The pressure of Te (fcc) depends on the volume per atom. The setting at which it reaches 9 GPa, within 1 GPa, is located here by calculations with r2SCAN in the unnamed code. The available settings are restricted to 25.004, 28.414, 29.55 and 30.687 Å³, and no intermediate values can be computed.

The first run, at 30.687 Å³, gives -3 GPa. The next run uses 28.414 Å³ and gives 0 GPa. This setting was chosen because the value so far was too low, and a smaller volume means a higher pressure. Since the last result approached the target without reaching it, the setting is moved further on, to 25.004 Å³, yielding 9 GPa. This value lies within the tolerance, so no further runs are needed.